Calculations with VASP at the PBEsol level are used to find the thickness of a film with (10-10) faces at which PdPtSi (P-62m) has a density of states near the Fermi level of 0.235 states/eV per atom ± 0.008 states/eV per atom. Calculations are available only at 5.6, 11.1, 16.7 and 22.2 Å.

The first run, at 22.2 Å, gives 0.221 states/eV per atom. 11.1 Å is run second. The first run used an extreme setting and gave too low a value, which leaves only settings on one side. The value for 11.1 Å is 0.262 states/eV per atom. The target falls between the values obtained at 11.1 Å and 22.2 Å, so the next run is at 16.7 Å. Result: 0.240 states/eV per atom. The result matches 0.235 states/eV per atom within the tolerance. The search ends after three runs.

Each run is given below, in the sequence in which it was carried out.

```
thickness (Å)  DOS within 0.2 eV of the Fermi level (states/eV per atom)
22.2                                                               0.221
11.1                                                               0.262
16.7                                                               0.240
```